We look for a crystal with a degree of spin polarisation near the Fermi level of 17.96 %, within 3.00 %, among 15 crystals that contain titanium, calculating one candidate after another with PBE in VASP 6.6.1.

Here are the candidates alongside their mean nearest-neighbour distance, as found in earlier calculations.

<table>
<tr><th>candidate</th><th>structure</th><th>mean nearest-neighbour distance (Å)</th></tr>
<tr><td>Ba2TiCrO6</td><td>P4/mmm</td><td>2.143</td></tr>
<tr><td>TiAlNiCu</td><td>P4mm</td><td>2.544</td></tr>
<tr><td>HfTiCr2N4</td><td>P2/m</td><td>2.112</td></tr>
<tr><td>Ti3CoRuMo</td><td>P4mm</td><td>2.650</td></tr>
<tr><td>Ti3Mo</td><td>Fm-3m</td><td>2.780</td></tr>
<tr><td>TiMnCo2</td><td>Heusler</td><td>2.528</td></tr>
<tr><td>TiNbO4</td><td>P-4m2</td><td>1.964</td></tr>
<tr><td>KTi2TaO6</td><td>P4mm</td><td>1.995</td></tr>
<tr><td>CaTiRu2O6</td><td>R32</td><td>1.982</td></tr>
<tr><td>HfTiCrN3</td><td>Imm2</td><td>2.117</td></tr>
<tr><td>TiCoCuPd</td><td>P4mm</td><td>2.549</td></tr>
<tr><td>Ti6CoCu</td><td>P-6m2</td><td>2.686</td></tr>
<tr><td>TiVP2</td><td>Imm2</td><td>2.426</td></tr>
<tr><td>TiNbCo6</td><td>P4/mmm</td><td>2.543</td></tr>
<tr><td>TiAlCoIr</td><td>P4mm</td><td>2.574</td></tr>
</table>

Previous results for crystals that contain titanium suggest a useful rule: where the mean nearest-neighbour distance is larger, the degree of spin polarisation near the Fermi level is mostly lower. The search makes use of this.

We start with Ti3CoRuMo, which gives 7.03 %. Since the value is below the target, a crystal with a smaller mean nearest-neighbour distance comes next. TiAlNiCu, whose mean nearest-neighbour distance is 2.544 Å, yields 16.04 %. That settles it: this is the crystal that meets the target of 17.96 %.